# Pressure required for a target lattice parameter b in TaNbAl4Ni2 (Cm)

For TaNbAl4Ni2 (Cm), the pressure is sought at which the lattice parameter b equals 3.7492 Å to within 0.0030 Å. The runs are done with RPBE in SIESTA 5.4.2. Runs are available only at 0, 2.5, 5, 7.5 and 10 GPa.

Starting at 0 GPa gives a value of 3.8156 Å. So far the value was too high. The next setting, 5 GPa, lies on the side indicated by the fact that pressure usually shortens the lattice parameters. Its result was 3.7830 Å. A straight line through the last two runs reaches the target at about 10.2 GPa. The nearest available setting, 10 GPa, gives 3.7508 Å. This meets the target of 3.7492 Å within the tolerance, and the search stops after three runs.